## A search among crystals of space group P2 that contain chlorine for a prescribed lattice parameter c

Which of 10 crystals of space group P2 that contain chlorine has a lattice parameter c of 6.0600 Å, within 0.0200 Å? To answer this, the lattice parameter c is calculated candidate by candidate at the PBE+D3(BJ) level using VASP 6.6.1.

The candidates and their known values of the mean atomic mass are given in the following table.

```
candidate   mean atomic mass (u)
YTaCl8                     55.35
ScTaCl8                    50.95
TaAlCl8                    49.15
TaGaCl8                    53.43
LuTaCl8                    63.95
TaInCl8                    57.94
ZrHfI4Cl4                  91.91
TaBiCl8                    67.35
HfTiBr6Cl2                 77.67
TaAsCl8                    53.95
```

In the case of crystals of space group P2 that contain chlorine, earlier work shows that a higher mean atomic mass is largely associated with a larger lattice parameter c, and the search is steered accordingly.

1. The initial calculation, for HfTiBr6Cl2, returns a lattice parameter c of 6.4128 Å.
2. The result is above the target, so TaGaCl8, with a lower mean atomic mass of 53.43 u, is calculated next and gives 6.0491 Å.

This crystal therefore meets the criterion of 6.0600 Å, and the search concludes after two runs.